I wanted one of 13 crystals that contain germanium with a density of 3.015 g/cm³, within 0.100 g/cm³. The candidates were calculated one by one with PBE in the unnamed plane-wave code. The table lists the mean atomic mass of each candidate, which was known beforehand:

```
candidate  structure  mean atomic mass (u)
Si2GeC3       P6_3mc                    27
WMo3Ge8         Cmmm                    88
CaGe4N         P-43m                    57
Mg3Ge3N2       P-3m1                    40
Ga2GeTeSe       P4mm                    84
Ge3P2          P-6m2                    56
Ca3GeBiH4     P6/mmm                    45
Zr3MoGe       P6/mmm                    88
Sr2Ge2As       P-3m1                    79
Ge5S          I4/mmm                    66
GeBr       NiAs type                    76
SiGe3         P4/mmm                    61
BaAg2GeS4      I-42m                    69
```

Looking at earlier results for crystals that contain germanium, those with a higher mean atomic mass tend to have a higher density. I used that to pick candidates.

I started with CaGe4N, which gives 3.804 g/cm³.

Since the result is above the target, I picked a crystal with a lower mean atomic mass, Ca3GeBiH4 with 45 u, and got 2.992 g/cm³.

It's within the tolerance, so this is the one. Total: two runs.